## Locating a crystal of specified band gap among crystals of space group C2

Among 10 crystals of space group C2, one is sought whose band gap lies within 0.10 eV of 2.68 eV. The band gap is obtained candidate by candidate from HSE06 calculations in VASP. The crystal structures had previously been relaxed with PBEsol. Each candidate's mean atomic mass, known beforehand, is given in the table below.

\begin{tabular}{lr}
\hline
candidate & mean atomic mass (u) \\
\hline
LiScAs2O7 & 28.5 \\
Ta2Pb3O8 & 85.5 \\
ZrHfSe2S2 & 82.0 \\
YInSi2O7 & 33.8 \\
TiSnO4 & 38.4 \\
TiSiO4 & 23.3 \\
GeSeS & 61.2 \\
TiGeO4 & 30.7 \\
Mg2Cd2TeSe3 & 79.7 \\
GeSn3Se8 & 88.4 \\
\hline
\end{tabular}

Within crystals of space group C2, earlier work shows that a smaller band gap is mostly found together with a higher mean atomic mass, and candidates are chosen accordingly.

For Mg2Cd2TeSe3, the first candidate, the band gap comes out at 2.39 eV. The value lies below the target, so GeSeS, whose mean atomic mass of 61.2 u is lower, is calculated next, giving 2.69 eV. That result is within the tolerance, and this crystal is therefore the one sought.